## Value of share of Ag replaced by Au giving a required lattice parameter c for Na2Ag2TeSe (P4mm)

Which share of Ag replaced by Au gives Na2Ag2TeSe (P4mm) a lattice parameter c of 7.345 Å, within 0.002 Å? This is determined with r2SCAN in the unnamed plane-wave code. No settings other than 0, 25, 50, 75 and 100 % are available for runs.

First run at 50 %: 7.351 Å. This is too high, and one run does not show which way to go. A second run at 0 % gives 7.414 Å. The change was in the wrong direction. A run at 75 % yields 7.345 Å. This is within the tolerance. The search is complete after three runs.